### InAlSb2 (R3m): volume per atom against pressure

Runs with PET-MAD-S 1.6+D3(BJ) in UPET 0.3.1 are used to find the pressure at which InAlSb2 (R3m) reaches a volume per atom of 30.47 Å³. A deviation of up to 0.10 Å³ is accepted. The settings available for runs are 0, 1, 2 and 4 GPa, and no others.

At 0 GPa, the first run yields 31.62 Å³. The value so far is too high. We know that pressure lowers the volume per atom. This points to 2 GPa as the next setting. It gives 30.41 Å³.

This is within the tolerance of the target, 30.47 Å³. The search ends here, after two runs. By interpolation, the value would be exactly 30.47 Å³ at about 1.90 GPa.